The question is which biaxial strain in the (001) plane gives Sn2SeS3 (Ima2) a mean nearest-neighbour distance of 2.626 Å, within a tolerance of 0.001 Å. Each step is a calculation with PBE, carried out in GPAW. Runs are available at -1, -0.5, 0, +0.5 and +1 % and at no other settings.

Starting at 0 %, the calculation returns 2.621 Å. So far the result is too low. Physics offers a guide here: stretching a crystal usually moves its atoms apart. Following that hint, the next run uses +0.5 % and yields 2.623 Å. A straight line through the last two runs reaches the target at about +1.25 %. The nearest available setting is +1 %, which gives 2.626 Å. This result is close enough to the target of 2.626 Å, and the search stops.